To find at which biaxial strain in the (001) plane the in-plane stress of Ba8Sb4H2O (I4/mmm) comes to -2.046 GPa, within 0.200 GPa, we ran calculations with PET-OMat-S in UPET 0.3.1. Calculations can be run only at the following settings: -2.4, -1.2, +1.2 and +2.4 %.

We start at +1.2 %, which gives 0.820 GPa. The value so far is too high. Since more stretching needs more tensile stress, the next run moves to -2.4 %, which gives -1.923 GPa. This meets the tolerance, and no further runs are needed.